The problem is to find the share of Cd replaced by Zn at which the lattice parameter c of Cd4Te2SeS (Cm) reaches 14.35 Å, within 0.05 Å. Calculations with PET-OMat-S in UPET are used to answer it. Only the settings 0, 12.5, 50, 87.5 and 100 % may be used for runs. Intermediate values are not accessible.

We begin at 100 %, which yields 13.82 Å. The first run was placed at one end of the range of settings, and its result came out too low. Only settings on one side are left to try, so the search moves to 50 %, which gives 14.34 Å. The result is within the tolerance, so the target of 14.35 Å is met and no further runs are needed.